To find which of 12 films that contain oxygen has an ionisation energy of 2.7 eV within 0.2 eV, I calculated the ionisation energy for one candidate at a time with HSE06 in the unnamed plane-wave code. From earlier calculations we already know the mean nearest-neighbour distance of each candidate:

| candidate | crystal structure | film | mean nearest-neighbour distance (Å) |
|---|---|---|---|
| Mg4VO5(001) | I4/m | 8.5 Å | 2.087 |
| HfO2(110) | P2_1/c | 7.2 Å | 2.011 |
| Ti3Pb2O8(110) | C2/m | 5.3 Å | 1.907 |
| ZnMoO4(001) | P2/c | 7.3 Å | 1.798 |
| CaWO4(101) | I4_1/a | 4.7 Å | 1.848 |
| Sr2ZnCu2S2O2(100) | I4/mmm | 6.0 Å | 2.245 |
| Li2O(311) | antifluorite | 9.7 Å | 1.847 |
| SrZnO2(100) | Pnma | 8.7 Å | 2.027 |
| SrCa4O5(010) | C2/m | 6.8 Å | 2.240 |
| LaNbO4(110) | C2/c | 9.8 Å | 1.935 |
| BaMoO4(001) | I4_1/a | 12.6 Å | 1.921 |
| Ba2ZrO4(100) | I4/mmm | 8.3 Å | 2.216 |

For films that contain oxygen, previous results suggest that the mean nearest-neighbour distance and the ionisation energy tend to move in opposite directions. So a candidate with a larger mean nearest-neighbour distance is likely to have a lower ionisation energy.

First up is Li2O(311), with an ionisation energy of 5.1 eV. The result is above the target, so I moved to a crystal with a larger mean nearest-neighbour distance, namely Mg4VO5(001) (2.087 Å). That gives 2.8 eV. So this crystal is the one, found after two runs.